### Candidates for a given shear modulus from crystals of space group Cm that contain nitrogen

The question is which of 10 crystals of space group Cm that contain nitrogen has a shear modulus of 168.51 GPa, within 5.00 GPa. The shear modulus is calculated one candidate at a time with PET-MAD-S 1.6 in UPET. Earlier calculations provide one formation energy per candidate. The table lists these values.

| candidate | formation energy (eV/atom) |
|---|---|
| HfTa2Nb4N7 | -1.2820 |
| Ti2VMoN4 | -1.3881 |
| AlGa3PN3 | -0.5990 |
| ScGa2In3N6 | -0.5625 |
| ZrHf5C3N3 | -1.5902 |
| ScAl4InN6 | -1.4266 |
| Al2GaSb2N | -0.2755 |
| Sb4As2PNF2 | -0.4052 |
| W4MoN5 | -0.2429 |
| Zr5HfN6 | -1.9675 |

Within crystals of space group Cm that contain nitrogen, the formation energies and shear moduli from earlier results mostly move in opposite directions. A higher formation energy thus points to a lower shear modulus. This guides which candidate is tried next. The first candidate is HfTa2Nb4N7. Its shear modulus comes out as 125.31 GPa. This is too low. A crystal with a lower formation energy is next: Zr5HfN6, with -1.9675 eV/atom. It gives 168.24 GPa. This is the crystal that was looked for. No further candidates need to be checked.